# The thickness of a film with (11-20) faces at which Mg2SeS (R3m) reaches a target ionisation energy

We want to find the thickness of a film with (11-20) faces at which the ionisation energy of Mg2SeS (R3m) reaches 6.210 eV, within 0.020 eV. To answer this, we run calculations with r2SCAN in VASP 6.6.1. We first relax all structures with LDA and then carry out the calculations on them. We can only run the calculations at 6.1, 10.1, 14.2 and 18.2 Å.

We begin with a run at 10.1 Å, which gives 6.464 eV. We are above the target but cannot yet tell which way to go, so we run at 6.1 Å as well. This gives 6.216 eV. Since the value is within the tolerance, the search ends.